## The biaxial strain in the (11-20) plane that gives Mg2ZnO3 (P-3m1) a chosen minimum direct gap

This search looks for the biaxial strain in the (11-20) plane that brings the minimum direct gap of Mg2ZnO3 (P-3m1) to 3.189 eV. A deviation of up to 0.010 eV is accepted. All runs use PBEsol+D3 in GPAW 26.7.0. The atomic positions and cell shapes were taken from a prior PBEsol relaxation. The set of possible settings was limited to -1, -0.5, 0, +0.5 and +1 %.

A first calculation at 0 % returns 3.155 eV. The result is below the target. With only one point, the direction is unknown. A run at −1 % gives 3.235 eV. A linear estimate from the last two points puts the target near −0.43 %. We run at −0.5 %, the closest setting available. The result is 3.195 eV. The result is within the tolerance. No further runs are needed.

All runs are collected in the following table. They appear in the order in which they were carried out.

| strain (%) | minimum direct gap (eV) |
|---|---|
| 0 | 3.155 |
| −1 | 3.235 |
| −0.5 | 3.195 |